This section asks which of 12 crystals of space group Pnma reaches a minimum direct gap of 7.2 eV, to within 0.2 eV. Candidates are calculated one by one with HSE06@PBE in GPAW. The geometries used here come from an earlier relaxation with PBE. The table below gives the known mean atomic mass for every candidate.

| candidate | mean atomic mass (u) |
|---|---|
| AgS | 70 |
| CsAlBr4 | 80 |
| TlAgSe | 130 |
| BeAl2O4 | 18 |
| TaAsO5 | 48 |
| Ba2WO5 | 67 |
| SnS | 75 |
| HfPbS3 | 96 |
| Sr2ZnS3 | 56 |
| CaSeO3 | 33 |
| BiSI | 123 |
| PbF2 | 82 |

For crystals of space group Pnma, earlier results link mean atomic mass and minimum direct gap. Those with a higher mean atomic mass mostly have a smaller minimum direct gap. This relation guides the choice.

Beginning with AgS, the calculated minimum direct gap is 1.7 eV. Being below the target, this calls for a candidate with a lower mean atomic mass. BeAl2O4, at 18 u, gives 7.9 eV. A straight line through the last two points indicates a mean atomic mass of about 24 u, and CaSeO3, whose mean atomic mass of 33 u is the nearest among the rest, returns 5.7 eV. The search ended after three runs without a match. The results so far and the rule that guided the search place the wanted crystal at a mean atomic mass between 18 u and 33 u. None of the untried candidates has a mean atomic mass in that interval. The closest result was that of BeAl2O4, at 7.9 eV.